For Zr5CdPb3 (P6_3/mcm), the question is at which biaxial strain in the (0001) plane the strain normal to the plane reaches 0.28 %, within 0.05 %. Calculations with r2SCAN in VASP 6.6.1 answer it one run at a time. It helps to keep in mind that the calculations cover just -1, -0.5, +0.5 and +1 %, and nothing beyond these settings.

We begin at +0.5 %, which gives −0.26 %.

It is known that a crystal that is stretched in a plane usually gets thinner across it. Because the result obtained so far is too low, the next run uses −0.5 %, and it yields 0.28 %. That result lies within the tolerance, and the search ends here, after two runs.